The mean nearest-neighbour distance of Li2AuSn (F-43m) is to be brought to 2.627 Å, within 0.007 Å, by choosing the pressure. LDA calculations in GPAW are used. Calculations are available only at 0, 4, 8 and 16 GPa.

The search starts at 0 GPa. This gives 2.758 Å. The result so far was too high. Since pressure usually brings the atoms closer together, the next run used 8 GPa. It gave 2.679 Å. The last two runs define a straight line. It meets the target at about 13.3 GPa. The next run is at 16 GPa, the nearest setting. The result is 2.623 Å. This is within the tolerance, and the search ended.